Following the density of GePb2C (R3m) as the share of Pb replaced by Sn changes, up to the target value

The question here is at which share of Pb replaced by Sn the density of GePb2C (R3m) reaches 6.1 g/cm³, within 0.1 g/cm³, and we answer it with PET-MAD-S 1.6 calculations in UPET 0.3.1. We're limited here, because the only settings available for a run are 0, 25, 50, 75 and 100 %.

The first run is at 25 %, and it comes out at 8.1 g/cm³. That is too high, and from a single run we can't tell which way to move, so the second run goes at 75 %. It gives 6.7 g/cm³. Drawing a straight line through the last two points puts the target near 96 %, so we go to 100 %, the closest available setting, and get 6.1 g/cm³. This lands close enough to 6.1 g/cm³, so we are done after three runs.